### Finding the share of Al replaced by Ga that gives AlH3 (Fd-3m) a wanted mean nearest-neighbour distance

The task in this entry is to find the share of Al replaced by Ga at which the mean nearest-neighbour distance of AlH3 (Fd-3m) comes to 1.726 Å, with a tolerance of 0.001 Å. I use PBE in GPAW. I can only run calculations at the following settings: 0, 25, 50 and 75 %.

The run at 25 % comes first and gives 1.730 Å. The value is above the target. A single run does not tell me the direction, so I try 75 % next and get 1.755 Å.

The last step went the wrong way, so I turn to 0 %, on the other side. It gives 1.723 Å. No available setting meets the target. The neighbouring settings 0 % and 25 % give results on either side of 1.726 Å, and neither is close enough. I report 0 % as the closest, with 1.723 Å, and estimate by linear interpolation that the target would be reached at about 11 %.